# Adjusting the biaxial strain in the (001) plane to give SiGe2Sn3N8 (Pm) a chosen volume per atom

The question here is at which biaxial strain in the (001) plane the volume per atom of SiGe2Sn3N8 (Pm) reaches 14.633 Å³, within 0.030 Å³. Calculations with PET-OMat-S in UPET answer it. Keep in mind that we can only run the calculations at -2, -1, 0, +1 and +2 %, so the answer has to be one of those settings.

Starting at 0 %, the value is 14.472 Å³. The current result is too low, and stretching a crystal usually gives it more volume. Putting those two together, the next setting to try was +2 %. It gave 14.778 Å³. Drawing a straight line through the last two results puts the target at roughly +1.1 %. The closest setting I could use is +1 %, and it gives 14.627 Å³. This result is within the tolerance, which ends the search.

Below are all the runs described above, listed in the order I made them.

```
strain (%)  volume per atom (Å³)
0                         14.472
2                         14.778
1                         14.627
```